**Strain along [100] under uniaxial stress that gives ReMo3S8 (Imm2) the wanted uniaxial stress**

For ReMo3S8 (Imm2), the uniaxial stress depends on the strain along [100] under uniaxial stress. This search finds the strain along [100] under uniaxial stress that gives a uniaxial stress of -1.39 GPa, within 0.20 GPa. The calculations are done with rev-vdW-DF2 in CP2K 2026.2. Calculations are restricted to the settings -1.5, -0.75, +0.75 and +1.5 %.

The search starts at +0.75 %. The result is 1.12 GPa. The current value is too high. It is known that more stretching needs more tensile stress. The search therefore moves to -0.75 %, which gives -1.26 GPa. The result matches the target of -1.39 GPa within the tolerance. No further runs are needed.